# Finding the share of Al replaced by Ga that gives Al2O3 (R-3c) a chosen lattice parameter a

We look for the share of Al replaced by Ga at which Al2O3 (R-3c) has a lattice parameter a of 4.87 Å, within 0.01 Å, using SevenNet-0 in SevenNet. Runs are possible only at the following settings: 0, 25, 50, 75 and 100 %.

The first run, at 0 %, gives 4.81 Å. Since the first run already used a setting at the edge of the range and gave too low a value, only one direction is left. The run with 50 % gives 4.93 Å.

A straight line through the two latest results hits the target at about 25 %. The closest setting is 25 %, with a result of 4.87 Å. This is within the tolerance, so the search ends here.